Screening of crystals that contain zirconium by elastic constant C44

Among 11 crystals that contain zirconium, a crystal with an elastic constant C44 within 5.00 GPa of 57.89 GPa is sought. Each candidate is calculated in turn with PET-OMat-S, using UPET 0.3.1. Earlier calculations give the volume per atom for every candidate, as shown in the following table.

| candidate | structure | volume per atom (Å³) |
|---|---|---|
| ZrNb4VN6 | P3m1 | 10.90 |
| Zr5Sn3 | P6_3/mcm | 22.88 |
| Zr5SiN8 | R-3m | 12.86 |
| ZrFe2O4 | spinel | 12.55 |
| Zr3Ag4Ge2 | P-62m | 18.85 |
| ZrVN2 | R-3m | 10.54 |
| Zr10Ge7 | P-31m | 19.67 |
| ZrB2 | P6/mmm | 10.30 |
| ZrNiSi2 | P4/mmm | 14.56 |
| ZrV2N3 | P-3m1 | 9.92 |
| NaLiZr4O8 | F-43m | 13.82 |

The choice is guided by earlier results for crystals that contain zirconium, in which a larger volume per atom mostly coincides with a lower elastic constant C44.

The search begins with ZrNb4VN6. Its elastic constant C44 is 136.94 GPa. This is too high, so a crystal with a larger volume per atom is next: ZrNiSi2, with a volume per atom of 14.56 Å³. It gives 63.59 GPa. Being above the target, this calls for a larger volume per atom. Zr3Ag4Ge2, at 18.85 Å³, gives 66.17 GPa. The result for Zr3Ag4Ge2 moved away from the target, against the rule of thumb, so the volume per atom is not all that counts. The search continues. Being above the target, this calls for a larger volume per atom. Zr10Ge7, at 19.67 Å³, gives 57.27 GPa. This crystal satisfies the tolerance and is the one looked for, and the search concludes after four runs.